### Screening of crystals that contain silicon for shear modulus

Calculations with rigid-ion Morse in LAMMPS, made for one candidate at a time, are used to identify which of 10 crystals that contain silicon has a shear modulus of 159.1 GPa, within 5.0 GPa. Each candidate's mean nearest-neighbour distance, from earlier calculations, appears in the table below.

```
candidate           mean nearest-neighbour distance (Å)
SiO2 (Fd-3m)                                     1.6061
SiGeSn2O8 (P-1)                                  1.8729
TiSiSn2O8 (P-1)                                  1.8964
SiGeO4 (P2_1/c)                                  1.8336
ZrSiGeSnO8 (Pmmm)                                1.9108
Mg3ZnSiGeO8 (P3m1)                               1.7746
ZrSi2GeO8 (C2)                                   1.6442
SiGe3O8 (C2/m)                                   1.8559
SnSiO4 (Fmmm)                                    1.7088
Mg4ZrSiO8 (C2/m)                                 1.9239
```

Guided by earlier results for crystals that contain silicon, in which a larger mean nearest-neighbour distance mostly came with a higher shear modulus, the search picks its candidates accordingly. As a starting point, SiGeO4 is calculated, giving a shear modulus of 152.8 GPa. Too low a result leads to SiGe3O8, a candidate with a larger mean nearest-neighbour distance (1.8559 Å). The calculation gives 158.4 GPa. This crystal is therefore the one sought, and the search ends.